### B2AsN (P-4m2): pressure needed for a given lattice parameter a

Target: lattice parameter a of 2.969 Å for B2AsN (P-4m2), within 0.002 Å. Setting to vary: pressure. Calculations with rev-vdW-DF2 in CP2K 2026.2. We can compute at 0, 3, 6 and 9 GPa and at no other settings.

Started at 0 GPa. Result: 2.999 Å. So far the value is too high. We know that pressure usually shortens the lattice parameters. That points to 3 GPa, which gives 2.983 Å.

From a straight line through the last two results: about 5.6 GPa. Nearest setting, 6 GPa, gives 2.968 Å. That is within the tolerance. We stop here.